Which of 14 films with (11-20) faces has an ionisation energy of 4.603 eV, within 0.060 eV? The ionisation energy is calculated for one candidate at a time, with PBE in VASP.

Earlier calculations give the band gap of each candidate. The table lists these values.

| candidate | crystal structure | film | band gap (eV) |
|---|---|---|---|
| InCuO2(11-20) | P6_3/mmc | 8.4 Å | 0.2 |
| GeTe(11-20) | – | 13 Å, Ge at the surface | 0.7 |
| MgCdS2(11-20) | P3m1 | 6.2 Å | 2.6 |
| ZnHgO2(11-20) | P3m1 | 6.8 Å | 1.2 |
| GaIn2As3(11-20) | P3m1 | 8.6 Å | 0.9 |
| Al4SbAs2P(11-20) | P3m1 | 6.1 Å | 0.7 |
| AlGa2As3(11-20) | P3m1 | 6.1 Å | 0.3 |
| Ga2PN(11-20) | R3m | 3.6 Å | 2.3 |
| Ga2In3Sb4As(11-20) | R3m | 6.8 Å | 0.3 |
| ZnCdTeSe(11-20) | P3m1 | 4.4 Å | 2.3 |
| BP(11-20) | wurtzite | 14.4 Å | 0.8 |
| GaBP2(11-20) | P3m1 | 8.8 Å | 0.6 |
| ZnBeO2(11-20) | P3m1 | 7.4 Å | 2.4 |
| Al2PN(11-20) | P3m1 | 5.2 Å | 1.4 |

We choose candidates using a trend in earlier results for films with (11-20) faces. In these, the ionisation energy is mostly higher when the band gap is larger.

For ZnBeO2(11-20), the first candidate, the calculated ionisation energy is 5.993 eV. The value exceeds the target. InCuO2(11-20), whose band gap is smaller at 0.2 eV, is calculated next. It gives 4.615 eV. This is the crystal we were looking for. No more candidates are needed.